Problem: which of the 10 crystals of three elements has an effective hole mass of 0.25 mₑ, to within 0.03 mₑ? The effective hole mass is calculated with PBE+D3(BJ) in VASP 6.6.1, one candidate at a time. For reference, earlier calculations provide the band gap of every candidate:

```
candidate       band gap (eV)
W3MoS8 (P-6m2)          0.832
SiSeS (Pban)            1.854
Hf4Se5S3 (Cm)           0.382
Zr3SeS5 (P3m1)          0.348
Bi2Te2S (R3m)           0.601
YTeCl (P6_3mc)          1.401
Ga3InSe4 (P1)           0.654
B4AsN3 (P-6m2)          0.398
B6PN5 (P-6m2)           0.480
CdSbSe3 (C2/m)          0.428
```

Earlier results for crystals of three elements show that those with a larger band gap mostly have a larger effective hole mass. This guides the choice. We begin with Bi2Te2S, which gives 0.16 mₑ. Too low. We therefore take Ga3InSe4, whose band gap is larger (0.654 eV), and obtain 0.25 mₑ. This is the crystal we were looking for, so the search ends here.